## Screening crystals of space group R3m for a target density

Aim: find which of 9 crystals of space group R3m has a density of 6.82 g/cm³, within 0.05 g/cm³. The density is calculated with optB88-vdW in VASP, one candidate at a time. Known mean atomic mass of the candidates:

| candidate | mean atomic mass (u) |
|---|---|
| CoCu2Pt | 95.28 |
| InBN2 | 38.41 |
| GeSb2Te4 | 118.08 |
| ZnBiAsSe | 107.06 |
| Ti7VC4 | 36.17 |
| TaS2 | 81.69 |
| ZnRuAs2 | 79.07 |
| MoO2 | 42.65 |
| B2SbAs | 54.58 |

For crystals of space group R3m, earlier results link mean atomic mass and density. A higher mean atomic mass mostly comes with a higher density. The choice below follows this.

Start with InBN2. The run gives 5.94 g/cm³. Too low. So the next candidate has a higher mean atomic mass. This is B2SbAs, at 54.58 u. Result: 5.56 g/cm³. This step went away from the target, although the rule of thumb said otherwise. So the mean atomic mass does not explain everything. B2SbAs is set aside, and the search continues. To raise the result, the search moves to a higher mean atomic mass, choosing ZnRuAs2 (79.07 u). Its result is 5.97 g/cm³. The last result is too low, so the search moves to a higher mean atomic mass. TaS2 (81.69 u) gives 6.85 g/cm³. It matches 6.82 g/cm³ within the tolerance. The search ends with this crystal.